## A search through crystals that contain aluminium for a given minimum direct gap

Which of 12 crystals that contain aluminium has a minimum direct gap of 2.30 eV, within 0.08 eV? To find out, the minimum direct gap is calculated with r2SCAN in VASP 6.6.1, one candidate at a time.

Previous calculations supply the starting point here, namely the volume per atom of each candidate:

```
candidate,structure,volume per atom (Å³)
AlIn2BN4,I-4,11.173
AlGaIn4Sb2As4,P3m1,28.685
AlGaIn2As4,P-4m2,25.506
AlInAg2Te4,I-4,32.338
BeAl2P2S,P-6m2,18.587
Sc4AlN5,R-3m,10.822
Al5GaAs6,P-4m2,22.847
Rb2NaAlF6,Fm-3m,14.087
Al8Ga2Sb5AsP4,C2,24.896
ScAlIn2N4,C2/m,11.304
AlB2As3,Imm2,16.513
AlInSbAs,P3m1,28.750
```

The choice is guided by a trend seen in earlier results for crystals that contain aluminium: those with a larger volume per atom mostly have a smaller minimum direct gap. For AlB2As3, the first crystal tried, the result is 1.17 eV. The value lies below the target. A smaller volume per atom is needed, and ScAlIn2N4, with 11.304 Å³, gives 2.35 eV. The result sits close enough to the target to settle the matter, and the search ends with this crystal after two runs.